The aim is to find the pressure at which Rb2S (antifluorite) has a volume per atom of 34.53 Å³ to within 0.40 Å³. Each run is a PBEsol calculation in Quantum ESPRESSO. No settings other than 0, 2, 4, 6 and 8 GPa can be run.

Starting from 0 GPa gives 37.62 Å³. The value so far is too high. Since pressure lowers the volume per atom, the next run uses 4 GPa, which gives 32.09 Å³. A straight line through the two latest results crosses the target at roughly 2.2 GPa. With 2 GPa as the nearest available setting, the run gives 34.31 Å³. With the result this close to 34.53 Å³, within the tolerance, no further runs are needed. The search took three runs.